# Which biaxial strain in the (100) plane gives ZrPtS4 (P2/m) the minimum direct gap we want

Using PBE+rVV10L in VASP 6.6.1, we look for the biaxial strain in the (100) plane at which ZrPtS4 (P2/m) reaches a minimum direct gap of 0.778 eV, allowing 0.006 eV either way. We relaxed the structures with PBE+D3(BJ) first and then ran the calculations on them. Runs can only be done at the following settings: -4.5, -3, -1.5 and 0 %.

The first result, at −3 %, is 0.712 eV. That falls short of the target. To see which way to go we need a second run, at −4.5 %, and it gives 0.556 eV. Wrong direction. We go to the other side instead, at 0 %, and get 0.795 eV. The target lies between the results at −3 % and 0 %, so we try −1.5 %, which lies between them. It gives 0.767 eV. No setting hits the target here. −1.5 % and 0 % sit next to each other and their results bracket 0.778 eV, yet both miss the tolerance. The nearest one is −1.5 %, at 0.767 eV, and interpolating linearly between them puts the target at roughly −0.9 %.